# Finding the share of Pd replaced by Rh at which Pd (fcc) reaches a target heat capacity at 300 K

The task is to tune the share of Pd replaced by Rh for Pd (fcc) until its heat capacity at 300 K is 23.83 J/(K·mol of atoms), give or take 0.04 J/(K·mol of atoms). Each run is a PET-OMAD-S calculation in UPET 0.3.1. Runs are possible only at 0, 25, 50, 75 and 100 %.

Starting at 0 % gives 24.65 J/(K·mol of atoms). The first run used the setting at one end of the range, and its value came out too high. Only settings on one side remain, so 25 % is next. It gives 24.30 J/(K·mol of atoms). A straight line through the last two runs reaches the target at about 59 %. The nearest available setting is 50 %. It gives 24.29 J/(K·mol of atoms). The direction is right, so we keep going. At 100 %, the result is 23.82 J/(K·mol of atoms). The tolerance is met, and no further run is needed. An exact value of 23.83 J/(K·mol of atoms) would need about 98.9 %, by interpolation between the runs.